We seek the pressure for which the effective electron mass of ScAl3N4 (P3m1) equals 0.81 mₑ within 0.01 mₑ. The calculations are done with PBEsol using CP2K. Runs were possible only at the settings 0, 4, 8 and 16 GPa.

The starting point is 0 GPa. It gives 0.90 mₑ. Since the first setting lies at one end of the range, a result that is too high leaves only one side open. The search moves to 8 GPa. This run gives 0.86 mₑ. The last two runs suggest, on a straight line, a setting of about 18.0 GPa. The closest available choice is 16 GPa, which gives 0.81 mₑ. This value meets the target of 0.81 mₑ within the tolerance. The search is complete.

Each run mentioned so far appears in the table below. Rows follow the order in which the runs were made.

| pressure (GPa) | electron mass (mₑ) |
|---|---|
| 0 | 0.90 |
| 8 | 0.86 |
| 16 | 0.81 |